Goal: among 10 crystals of space group C2/m that contain oxygen, one with a volume per atom of 15.4 Å³, within 0.2 Å³. I run PBEsol in the unnamed plane-wave code on the candidates one after the other.

For each candidate I already have the mean atomic mass:

```
candidate   mean atomic mass (u)
Ca5Zn2O7                      32
Ca3Nb2O8                      33
CaMgCdO3                      37
GaIn2Cu3O6                    49
Lu2Sn2O7                      64
Sr2MgB2O6                     29
Bi4SbIO4                     115
TiV3O8                        27
TiO2                          27
Ca2As2O7                      31
```

Previous results for crystals of space group C2/m that contain oxygen link a higher mean atomic mass with a larger volume per atom in most cases, and I choose the next candidate with that in mind.

1. Candidate 1 is TiV3O8. Result: 9.8 Å³.
2. Below target. Next candidate: Lu2Sn2O7, mean atomic mass 64 u, which is higher. It gives 15.4 Å³.

Good enough: this crystal meets the target, and it took two runs.